Finding the strain along [11-20] under uniaxial stress that gives NiAgO2 (R-3m) a chosen volume per atom

In this search, the setting that changes is the strain along [11-20] under uniaxial stress, and the goal is a volume per atom of 11.98 Å³ for NiAgO2 (R-3m), within 0.01 Å³. All runs use PET-OMat-S in UPET. Only the following settings can be computed: -2.4, -1.6, -0.8 and 0 %.

We begin at -2.4 %, which gives 11.88 Å³.

It is known that stretching a crystal usually gives it more volume. Because the result obtained so far is too low, the next run uses -0.8 %, and it yields 11.95 Å³.

If the result changed in a straight line, the target would lie at about -0.11 %. The run at 0 %, the nearest available setting, gives 11.98 Å³.

With 11.98 Å³ at 0 %, the 11.98 Å³ target is met after three runs.